Pressure as a route to a target density in LiFeS2O8 (C2/m)

At what pressure does the density of LiFeS2O8 (C2/m) reach 3.43 g/cm³ within 0.02 g/cm³? Runs with PBEsol in VASP 6.6.1 settle this. Calculations are available only at 0, 2, 4 and 6 GPa, so the answer must be chosen from these settings.

In the first run, at 0 GPa, the value obtained is 3.10 g/cm³. Because pressure raises the density, a value that is too low calls for a move to 4 GPa. That setting gives 3.43 g/cm³. With this result inside the tolerance, the search stops.